Finding the share of Te replaced by S that gives AgInTe2 (I-42d) the wanted lattice parameter c

We look for the share of Te replaced by S that gives AgInTe2 (I-42d) a lattice parameter c of 12.75 Å, within 0.08 Å, using PET-MAD-S 1.6 calculations in UPET 0.3.1. For this exercise, the available settings are limited to 0, 25, 50, 75 and 100 %.

A first calculation at 25 % yields 12.43 Å.

Next, to find out which way to move from a value that is too low, we run at 0 %: 12.79 Å.

The target of 12.75 Å is now met within the tolerance, and the search is complete.